### Selecting one of the crystals that contain tungsten by its elastic constant C13

This search goes through 9 crystals that contain tungsten to find an elastic constant C13 of 13.0 GPa within 0.2 GPa. The calculations use PET-OMat-S+D3(BJ) in UPET 0.3.1, one candidate at a time.

Earlier calculations provide the formation energy for every candidate. The following table collects these values.

```
candidate    structure  formation energy (eV/atom)
WMoTe2Se2        P-6m2                      -0.358
WMo3S8           P-6m2                      -0.996
WS2           P6_3/mmc                      -0.951
WSe2          P6_3/mmc                      -0.556
WSeS             P-3m1                      -0.749
W2Mo2Te3Se5       P3m1                      -0.434
WMoTe4           P-6m2                      -0.181
WMo3Se2S6        P-6m2                      -0.891
WMoTe2S2         P-6m2                      -0.480
```

Earlier results for crystals that contain tungsten show that those with a higher formation energy mostly have a higher elastic constant C13. This guides the choice among the candidates.

Starting with WMoTe2S2, the result is 16.8 GPa.

Since the value is too high, WMo3Se2S6 is taken next for its lower formation energy of -0.891 eV/atom. The result is 14.1 GPa.

Too high a result calls for a lower formation energy. The candidate WMo3S8, at -0.996 eV/atom, gives 11.0 GPa.

A linear estimate gives a formation energy of about -0.928 eV/atom. Among the remaining candidates, WS2 comes closest at -0.951 eV/atom. It gives 12.9 GPa.

This crystal is the one that was sought. Its value matches the target of 13.0 GPa within the tolerance.